The biaxial strain in the (100) plane required for Tb2BiO2 (I4/mmm) to have an in-plane stress of -2.9 GPa, within a tolerance of 0.3 GPa, is found through a series of PBE calculations in VASP. Runs can be carried out at -3, -1.5, +1.5 and +3 %, and at no other setting.

The search begins at -1.5 %, where the result is -1.5 GPa.

The value obtained so far is too high. Since more stretching needs more tensile stress, the next run uses -3 %, which gives -2.9 GPa.

With the result inside the tolerance, the search is complete after two runs.